The question is at which biaxial strain in the (0001) plane the in-plane stress of W2Sn2Te3S5 (P3m1) reaches -1.0 GPa, within 0.2 GPa. I answer it with r2SCAN+D3(BJ) calculations in GPAW 26.7.0. Runs are available only at -1, -0.5, +0.5 and +1 %.

Starting point: +0.5 %, with a result of 1.0 GPa.

Status: the value is too high. From physics, more stretching needs more tensile stress. I therefore ran -0.5 % next, which returned -1.0 GPa. The result is within tolerance of the target, so no further runs are needed. Total: two runs.